The aim is to find the biaxial strain in the (0001) plane at which AlIn2Sb2As (P3m1) has a density of 5.130 g/cm³, within 0.020 g/cm³. Method: PET-MAD-S 1.6 in UPET. Runs are possible only at the following settings: -1.2, 0, +1.2 and +2.4 %.

Starting at 0 % gives 5.168 g/cm³.

The current value is too high. It is known that stretching a crystal usually lowers its density. This points to +1.2 %, and the run there gives 5.081 g/cm³. The search ends without a match. The target of 5.130 g/cm³ falls between the results for 0 % and +1.2 %, which are adjacent settings, and both miss the tolerance. 0 % comes closest at 5.168 g/cm³. Linear interpolation puts the target near +0.5 %.